# In-plane stress of Al3Ga2As2P3 (R3m) as a function of biaxial strain in the (0001) plane

Problem: find the biaxial strain in the (0001) plane for which the in-plane stress of Al3Ga2As2P3 (R3m) equals 1.141 GPa within a tolerance of 0.300 GPa. Calculations use PBE in VASP. Consider only -1.5, -0.75, +0.75 and +1.5 %, since runs at any other setting are not possible here.

At +1.5 %, the calculation yields 2.403 GPa.

With the value too high, the next setting is chosen on the side indicated by the fact that more stretching needs more tensile stress. This is +0.75 %, and the result is 1.234 GPa. Since this agrees with the target 1.141 GPa within the tolerance, the search stops here.